We are given 11 crystals that contain oxygen and wish to find one whose band gap lies within 0.100 eV of 3.471 eV. The band gap is computed for a single candidate at a time, with HSE06@PBE in GPAW 26.7.0. The crystal structures had been relaxed beforehand with PBEsol.

The known mean atomic masses of the candidates are these.

| candidate | structure | mean atomic mass (u) |
|---|---|---|
| NbSbO4 | P2_1/c | 46.4 |
| RbZnH2I3O | Cc | 68.7 |
| SnO2 | Pbcn | 50.2 |
| MgHfAl2O6 | P4/mmm | 35.3 |
| SiGe2SnO8 | Imm2 | 35.0 |
| KLiMoO4 | Cm | 29.4 |
| Nb2O5 | P2/m | 38.0 |
| TaNb3N4O4 | P1 | 48.3 |
| Tl2MoO6 | P-31m | 66.7 |
| HfSi3O8 | P3 | 32.6 |
| SrZnO2 | Pnma | 46.2 |

Earlier results for crystals that contain oxygen show that those with a higher mean atomic mass mostly have a smaller band gap. We use this to guide the choice. Starting with MgHfAl2O6, the calculation gives 3.747 eV. Since the value is too high, we choose Nb2O5, with a higher mean atomic mass of 38.0 u, and obtain 3.560 eV. This is the crystal that meets the target of 3.471 eV, and we stop after two runs.